## Selecting from crystals of space group P4/m by mean nearest-neighbour distance

Among 10 crystals of space group P4/m, which one has a mean nearest-neighbour distance of 2.6214 Å (within 0.0400 Å)? We compute candidates singly with PET-OMat-S in UPET.

For each candidate, the mean atomic mass is already known:

| candidate | mean atomic mass (u) |
|---|---|
| BaSrCa8 | 54.56 |
| Mg4GaNi5 | 46.04 |
| Sr2ZrSnO6 | 48.12 |
| Ta5NbB4 | 104.09 |
| Ta2In3 | 141.27 |
| SrScB4C4 | 22.39 |
| HfNb5B4 | 68.63 |
| Sc8AlInN10 | 32.08 |
| HfTi5Sn4 | 89.27 |
| Li2VSbO6 | 28.26 |

Earlier results for crystals of space group P4/m show that those with a higher mean atomic mass mostly have a larger mean nearest-neighbour distance. We use this to guide the choice. A first calculation for Li2VSbO6 yields 1.9911 Å. Too low, so we turn to a higher mean atomic mass and pick HfNb5B4 (68.63 u). The result is 2.2350 Å. A linear estimate from the last two results suggests a mean atomic mass of roughly 132.59 u. The closest remaining candidate is Ta2In3 (141.27 u), which yields 2.9140 Å. A straight line through the last two results places the target at a mean atomic mass of about 109.97 u. Among the remaining candidates, Ta5NbB4 comes nearest, with 104.09 u, and gives 2.2411 Å. To meet the target of 2.6214 Å, the wanted crystal should have a mean atomic mass between 104.09 u and 141.27 u, as the rule and the results so far indicate. No candidate that remains untried lies there. The search ends with Ta2In3 nearest, at 2.9140 Å.